## Determination of the biaxial strain in the (0001) plane at which Ga3In9TeSe6S5 (P31m) attains a specified effective hole mass

The biaxial strain in the (0001) plane at which the effective hole mass of Ga3In9TeSe6S5 (P31m) reaches 0.246 mₑ, within 0.005 mₑ, is sought. It is determined by calculations with PBE+D3(BJ) in VASP. Only the settings -3, -2, -1 and 0 % can be used for runs.

The search is begun at -3 %, where 0.309 mₑ is found.

The first run was made at an extreme of the available settings, and the value obtained was too high. Only the settings on one side therefore remain, and -1 % is taken next. It gives 0.247 mₑ. The tolerance is met, and no further runs are needed. In all, two runs were made.